## Finding the pressure that gives YGaIn2N4 (Pm) the wanted band gap

The aim here is to find the pressure at which YGaIn2N4 (Pm) has a band gap of 0.70 eV, to within 0.01 eV, using PBEsol in VASP. The calculations are limited to a fixed set of settings, namely 0, 1.5, 3 and 6 GPa.

Our first run is at 6 GPa and gives 0.75 eV. Next came 1.5 GPa, which gave 0.67 eV. It was chosen because the first run, made at the outermost setting, had produced a value that was too high, leaving only the settings on one side. A linear estimate from the last two results puts the target near 3.2 GPa. We therefore run at 3 GPa, the closest available setting, and obtain 0.70 eV. This meets the tolerance, and the search ends here, having taken three runs in total.